The aim is to find the biaxial strain in the (0001) plane at which the volume per atom of LiFe6Ge4 (R-3m) reaches 12.648 Å³, within 0.030 Å³. This is determined by calculations with PBEsol in GPAW. Runs can be carried out at -1.5, -0.75, 0, +0.75 and +1.5 % and at no other settings.

An initial calculation at −0.75 % resulted in 12.234 Å³. As the result is too low and stretching a crystal usually gives it more volume, the search was moved accordingly. With 0 %, 12.360 Å³ was obtained. Joining the last two results by a straight line puts the target at roughly +1.71 %. At +1.5 %, the nearest available setting, the result was 12.639 Å³. The target of 12.648 Å³ is thereby met within the tolerance, and the search was stopped.